**Reaching a target lattice parameter c in Y2InN3 (P-3m1) by adjusting the pressure**

The target is a lattice parameter c of 7.932 Å for Y2InN3 (P-3m1), with a tolerance of 0.010 Å. Runs with PET-MAD-S 1.6+D3(BJ) in UPET are made at different values of the pressure until it is met. Runs can be carried out at 0, 5, 10 and 15 GPa, and at no other setting.

At 5 GPa, the first calculation gives 8.075 Å. Because pressure usually shortens the lattice parameters, the search can respond to a value that is too high in a definite way. It continues with 10 GPa. That run gives 7.998 Å. A linear estimate from the last two results points to about 14.3 GPa. The closest setting that can be used is 15 GPa. It yields 7.929 Å. This meets the target of 7.932 Å within the tolerance. Three runs were needed in total.